TiGeO4 (P-42_1m), density. Want 5.090 g/cm³, within 0.010 g/cm³. Will scan biaxial strain in the (001) plane. Rigid-ion Morse calculations in LAMMPS 22 Jul 2025. We can compute at -1.6, -0.8, 0, +0.8 and +1.6 % and at no other settings.

Started at 0 %. Result: 5.147 g/cm³. +1.6 % is next, because stretching a crystal usually lowers its density and the value so far is too high. It gives 5.034 g/cm³.

By a straight line through the last two points, the target lies at about +0.81 %. The run at +0.8 %, the closest setting available, gives 5.090 g/cm³. The result is within the tolerance. The search is finished after three runs.